At which pressure does the mean nearest-neighbour distance of Ru (hcp) come to 2.630 Å, within 0.002 Å? We answer this with calculations using rSCAN in VASP. Calculations were possible only at 0, 4, 8, 12 and 16 GPa.

The first run, at 0 GPa, gives 2.639 Å. The value so far is too high. Since pressure usually brings the atoms closer together, the next setting should lie on the side that corrects this, so we try 8 GPa, which gives 2.620 Å. Drawing a straight line through the last two results, we expect the target at about 3.8 GPa. The nearest setting we can use is 4 GPa. It gives 2.630 Å. That is close enough to the target of 2.630 Å, and the search stops after three runs.